The question here is at which strain along [100] under uniaxial stress the minimum direct gap of BaZrAg2Te4 (Cmm2) comes to 1.461 eV, to within 0.006 eV. Calculations with PBE in VASP 6.6.1 are used to find it. Only the following settings can be computed: 0, +1, +2 and +3 %.

We begin at 0 %, which gives 1.545 eV. Too high at the first, end-of-range setting. That leaves settings on one side only. The next, +1 %, gives 1.504 eV. A linear estimate from the last two runs points to about +2.0 %. The nearest setting we can use is +2 %, and it gives 1.464 eV. The result is within the tolerance of the target value, so no further runs are needed. In total the search took three runs.